Search over biaxial strain in the (010) plane for the volume per atom of TiNi (P2_1/m)

For TiNi (P2_1/m), the biaxial strain in the (010) plane giving a volume per atom of 13.659 Å³, within 0.030 Å³, was sought. The runs used PBE in the unnamed plane-wave code. Runs were available for -4.5, -3, -1.5 and 0 %, and only for these.

The search began at 0 %, which gave 13.838 Å³. −1.5 % was run next and gave 13.647 Å³. It lay on the side indicated by physics, since stretching a crystal usually gives it more volume and the value so far had been too high. Since this met the target within the tolerance, the search was complete after two runs.